For FeNi3 (Cu3Au type), what strain along [111] under uniaxial stress gives a volume per atom of 10.399 Å³ within 0.005 Å³? Calculations with EAM, done in LAMMPS, will tell us. The calculations can only be run at the following settings: 0, +0.5, +1 and +1.5 %.

To start, we try 0 %, which gives 10.367 Å³.

The result so far is too low. Since stretching a crystal usually gives it more volume, the next setting should lie on the side that corrects this, so we ran +1 %, which gave 10.436 Å³.

Drawing a straight line through the last two results, we expect the target near +0.46 %. We take the closest setting we can, +0.5 %, and get 10.400 Å³.

That is close enough to the target of 10.399 Å³, and no further runs were needed. In total the search took three runs.